We determine, with PET-OMat-S calculations in UPET 0.3.1, the share of Al replaced by Ga that brings the lattice parameter c of ZrHf2Al (Pmm2) to 5.3433 Å within 0.0040 Å. The available settings are limited to 0, 25, 50, 75 and 100 %.

The first run, at 75 %, gives 5.3544 Å. Being above the target, this result alone does not show which way to move. A run at 100 % gives 5.3342 Å. The results for 75 % and 100 %, two neighbouring settings, lie on either side of 5.3433 Å and both miss the tolerance. The best available setting is 100 %, giving 5.3342 Å. By linear interpolation, the target corresponds to approximately 89 %.